The following question is considered: at which share of Ni replaced by Pt is a lattice parameter a of 6.0809 Å obtained for Ni6Si5Ge (Pm), within 0.0200 Å? It is answered by calculations with PBE in the unnamed plane-wave code. The settings open to calculation are restricted to 0, 33.3, 66.7, 83.3 and 100 %.

At 0 %, the first run yields 5.6495 Å. A value that is too low was obtained in the first run, which used the end point of the range of settings. The remaining settings all lie on one side of it, and 33.3 % is taken next. It gives 5.8086 Å. A linear estimate from the last two runs places the target at about 90 %. The run is therefore made at 83.3 %, the nearest available setting, and yields 6.0232 Å. From a straight line through the two most recent results, the target is expected at about 97 %. At 100 %, the closest setting available, 6.0907 Å is obtained. This is within the tolerance, and the search ends.

The following table records all of the runs described above, in chronological order.

| share replaced (%) | a (Å) |
|---|---|
| 0 | 5.6495 |
| 33.3 | 5.8086 |
| 83.3 | 6.0232 |
| 100 | 6.0907 |